Here the share of Sr replaced by Ba is varied until the transverse speed of sound of Sr2BrN (R-3m) comes to 1.882 km/s, allowing 0.030 km/s either way. Each run is a PBEsol calculation in VASP. Of all the settings one might want, only 0, 25, 50, 75 and 100 % can actually be computed.

I started at 25 %, which gives 2.307 km/s.

Too high so far. To see which way the value moves, a second run at 0 % is needed, and it gives 2.536 km/s.

A linear estimate based on the last two runs suggests 71 %. The closest setting is 75 %, and the calculation there gives 1.986 km/s.

Fitting a straight line to the last two runs gives roughly 89 %. Taking the nearest available setting, 100 %, the result is 1.865 km/s.

This result is close enough to 1.882 km/s, and the search ends after four runs.

The full list of runs, in the order they were carried out, is below.

```
share replaced (%),transverse speed of sound (km/s)
25,2.307
0,2.536
75,1.986
100,1.865
```